Here the task is to find, among 11 crystals that contain oxygen, a crystal whose band gap is 7.4 eV, with a tolerance of 0.2 eV. Each candidate is calculated separately with revPBE+D3(BJ), running CP2K. The geometries used here come from an earlier relaxation with PBEsol, which is a different method. The table below lists the mean atomic mass of each candidate, which is already known.

| candidate | structure | mean atomic mass (u) |
|---|---|---|
| K2HgO2 | I4/mmm | 62 |
| SiO2 | P3_221 | 20 |
| SiGeS2O2 | C2 | 33 |
| In2O3 | Pbcn | 56 |
| Ge3SnO8 | Cmmm | 39 |
| SrSO3 | P2_1/m | 34 |
| Si2GeO6 | C2 | 25 |
| BPO4 | P3_121 | 18 |
| Ba8Sb4H2O | I4/mmm | 107 |
| La4InCuO8 | C2/m | 62 |
| Lu2ZnO4 | I4/mmm | 68 |

Among crystals that contain oxygen, a higher mean atomic mass has mostly gone with a smaller band gap in earlier results, so I let that steer the search.

Starting with Ba8Sb4H2O, I get 0.6 eV.

The value falls short, so I look for a lower mean atomic mass and pick SiGeS2O2, at 33 u. Its result is 2.4 eV.

The result is too low. The next candidate should have a lower mean atomic mass, so I take SiO2, with 20 u, and obtain 6.0 eV.

Too low, then. I move to BPO4, whose mean atomic mass is lower at 18 u, and get 7.3 eV.

That meets the target 7.4 eV within the tolerance, so the search ends with this crystal.